**Screening films that contain niobium for a given surface energy**

Sought: a crystal among 10 films that contain niobium with a surface energy of 0.89 J/m², to within 0.05 J/m². Calculations use PET-MAD-S 1.6+D3(BJ) in UPET 0.3.1, one candidate after another.

From earlier calculations, the mean nearest-neighbour distance of every candidate is already known.

<table>
<tr><th>candidate</th><th>crystal structure</th><th>film</th><th>mean nearest-neighbour distance (Å)</th></tr>
<tr><td>NbNO(110)</td><td>I4_1md</td><td>7.0 Å</td><td>1.88</td></tr>
<tr><td>NbAlO4(100)</td><td>C2/m</td><td>5.8 Å</td><td>1.84</td></tr>
<tr><td>Ba2LaNbO6(010)</td><td>C2/m</td><td>6.1 Å</td><td>2.13</td></tr>
<tr><td>NbP(110)</td><td>I4_1md</td><td>7.0 Å</td><td>2.45</td></tr>
<tr><td>NbVBi2O8(100)</td><td>I-4m2</td><td>3.7 Å</td><td>1.85</td></tr>
<tr><td>NbAs(110)</td><td>I4_1md</td><td>4.9 Å</td><td>2.58</td></tr>
<tr><td>NbVO5(100)</td><td>Pmn2_1</td><td>9.3 Å</td><td>1.73</td></tr>
<tr><td>LaNbO4(101)</td><td>I4_1/a</td><td>4.9 Å</td><td>1.92</td></tr>
<tr><td>MgNb2S4(001)</td><td>Pnnm</td><td>6.7 Å</td><td>2.40</td></tr>
<tr><td>NbO2(110)</td><td>I4_1/a</td><td>3.4 Å</td><td>1.93</td></tr>
</table>

Earlier results for films that contain niobium show that those with a larger mean nearest-neighbour distance mostly have a higher surface energy, and this guides the choice.

First up is NbP(110), with a result of 2.63 J/m².

Too high, so the search moves to a smaller mean nearest-neighbour distance. NbVO5(100), at 1.73 Å, gives 0.81 J/m².

A linear estimate puts the target near a mean nearest-neighbour distance of 1.76 Å, so NbAlO4(100), the nearest remaining at 1.84 Å, comes next. The result is 0.90 J/m².

This crystal is the one that was looked for, so the search ends here.